## Determination of the thickness of a film with (100) faces that gives NiPtSi2 (Pmn2_1) a specified density of states near the Fermi level

The objective is a density of states near the Fermi level of 0.416 states/eV per atom for NiPtSi2 (Pmn2_1), to within 0.020 states/eV per atom, by adjusting the thickness of a film with (100) faces. Each run is a PBEsol calculation in VASP. Only the following settings can be evaluated: 3.5, 7, 10.5 and 14 Å.

An initial run is made at 3.5 Å and gives 0.740 states/eV per atom. The first run used the setting at one end of the available range, and its result was too high. Only settings on one side therefore remain, and the next run uses 7 Å. It gives 0.426 states/eV per atom. The result is close enough to the target, and the search stops after two runs.